Which biaxial strain in the (001) plane gives the wanted volume per atom for NiCu4Ag2Pt (P4/mmm)

The task is to find the biaxial strain in the (001) plane at which the volume per atom of NiCu4Ag2Pt (P4/mmm) reaches 13.450 Å³, within 0.020 Å³. Calculations with EAM in LAMMPS answer it. The search is limited to -2.4, -1.2, 0, +1.2 and +2.4 %. Runs cannot be made at any other setting.

At 0 %, the first calculation gives 13.573 Å³. The value so far is too high. It is known that stretching a crystal usually gives it more volume. The next setting is therefore -1.2 %. It gives 13.495 Å³. A straight line through the last two runs reaches the target at about -1.9 %. The nearest available setting is -2.4 %. It gives 13.451 Å³. That is close enough to 13.450 Å³. No further runs are needed.